Solution: the pressure needed for a given volume per atom of Si9Ge (Cm)

We look for the pressure that brings the volume per atom of Si9Ge (Cm) to 20.258 Å³, allowing a deviation of 0.050 Å³. Each run uses Tersoff in LAMMPS 22 Jul 2025. We are restricted to runs at 0, 1.5, 3 and 6 GPa.

Starting at 6 GPa, we obtain 19.174 Å³.

It is known that pressure lowers the volume per atom. Since the value so far is too low, this points the search toward 3 GPa, and that setting gives 19.682 Å³.

From a straight line through the two latest points, the target should be near -0.4 GPa. At 0 GPa, the nearest possible setting, we get 20.272 Å³.

This meets the target of 20.258 Å³ within the tolerance, and the search ends.

Every calculation mentioned above appears in the table below, listed in the order it was run.

| pressure (GPa) | volume per atom (Å³) |
|---|---|
| 6 | 19.174 |
| 3 | 19.682 |
| 0 | 20.272 |